This section searches 13 crystals that contain tungsten for a crystal with an effective hole mass of 0.832 mₑ, allowing a deviation of 0.010 mₑ. Calculations with r2SCAN in VASP 6.6.1 are carried out for one candidate after another. Structural relaxation was done separately, with PBE+D3(BJ), before the properties were calculated. The table below lists the band gap of each candidate, taken from earlier calculations.

| candidate | band gap (eV) |
|---|---|
| W2Mo2SeS7 (Pm) | 0.915 |
| WMo3S8 (P-6m2) | 0.882 |
| W3MoS8 (Imm2) | 0.949 |
| WMoO4 (Cm) | 0.885 |
| W3MoSe2S6 (Cm) | 0.899 |
| WMoSe4 (P-6m2) | 0.893 |
| WMoSe4 (Pmma) | 0.875 |
| WS2 (P6_3/mmc) | 0.998 |
| W2Mo2Se7S (P3m1) | 0.673 |
| W4Se7S (P3m1) | 0.855 |
| WMo3S8 (Imm2) | 0.899 |
| WMoS4 (R3m) | 0.932 |
| W2Se3S (Pmn2_1) | 0.963 |

Among crystals that contain tungsten, a larger band gap has mostly gone with a smaller effective hole mass in earlier results, and the search makes use of this.

The first calculation is made for W2Mo2SeS7 and yields 0.662 mₑ.

This is too low, so the next candidate should have a smaller band gap: W4Se7S, with 0.855 eV. It gives 0.901 mₑ.

A straight line through the last two results places the target at a band gap of about 0.872 eV. Of the remaining candidates, WMoSe4 (Pmma) comes nearest, with 0.875 eV, and it gives 0.841 mₑ.

Since this result is within the tolerance of the target value, the search among the candidates is complete.